We seek a crystal with a Debye temperature of 305 K, within 10 K, among 11 crystals of space group C2/m. Each candidate is calculated in turn with MACE-MPA-0, using MACE 0.3.16. Previous calculations have determined the volume per atom of all candidates. The table gives these results.

```
candidate   volume per atom (Å³)
GdAlO3                    13.271
Pd2W3Si4                  14.146
Ta2NbAlCo8                12.411
MnPb2S3                   23.559
Zr5WN6                    11.872
Co2NiPt                   12.390
Sr2HfRuO6                 13.270
Cd2SeSO8                  14.608
Ni3Bi4                    21.529
Co2NiPtSi8                13.864
Li2YScS4                  19.267
```

Earlier results for crystals of space group C2/m show that the volume per atom and the Debye temperature mostly move in opposite directions. This trend guides the choice of candidates.

The search starts with Ta2NbAlCo8, which gives 410 K. Too high a value calls for a larger volume per atom. The candidate Cd2SeSO8, with 14.608 Å³, is calculated next and gives 309 K. With this result the sought crystal is found. The search is complete.